Calculations with r2SCAN in VASP 6.6.1 are used to find the strain along [010] under uniaxial stress at which the uniaxial stress of Zr6CN5 (C2/m) comes to -3.51 GPa, to within 0.80 GPa. Calculations are available only at -2, -1, +1 and +2 %.

A first calculation at +2 % yields 7.53 GPa. More stretching needs more tensile stress, as is known. As the value so far is too high, the search continues with +1 %, which produces 3.88 GPa. A straight line through the two most recent results suggests the target near -1.0 %. The closest available setting is at -1 %, and there the value is -4.03 GPa. With this result inside the tolerance, the search is complete after three runs.